The question here is which of 12 point defects in crystals that contain nitrogen has a change in volume per atom of 1.2 %, within 0.2 %. We calculate the change in volume per atom for one candidate at a time with optB88-vdW in CP2K.

Here is the distance to the site's neighbours of each candidate, taken from earlier calculations.

```
candidate  crystal structure                      defect  mean distance to neighbours (Å)
YSc2InN4                Pmmm  Ga-doped, cell of 32 atoms                             2.24
TaVWN3                   P-6                    16.7% Nb                             2.16
ScAlN2                  R-3m                    7.14% Si                             2.45
ZrHf2CN2                I4mm                      25% Ti                             2.26
HfTiCN                  P4mm                    12.5% Zr                             2.26
Zr2CN                   R-3m                       25% B                             2.35
Ca2N                    R-3m                     14.3% C                             2.49
YSc2In2N5                R3m                    16.7% Zr                             2.27
Zr3Hf2N5                R-3m                       20% O                             2.34
Zr5HfN6                P-6m2                     16.7% C                             2.30
NbN                NiAs type                      25% Ta                             2.21
ScN                rock salt                    12.5% Hf                             2.22
```

In earlier results for point defects in crystals that contain nitrogen, the crystals with a larger change in volume per atom were mostly the ones with a larger distance to the site's neighbours, so we use the distance to the site's neighbours to guide the search. We start with YSc2In2N5 with 16.7% Zr, which gives 0.4 %. The result is below the target, so we move to a larger distance to the site's neighbours and try Zr5HfN6 with 16.7% C, at 2.30 Å. It gives 1.3 %. This crystal meets the target of 1.2 % within the tolerance, and the search ends.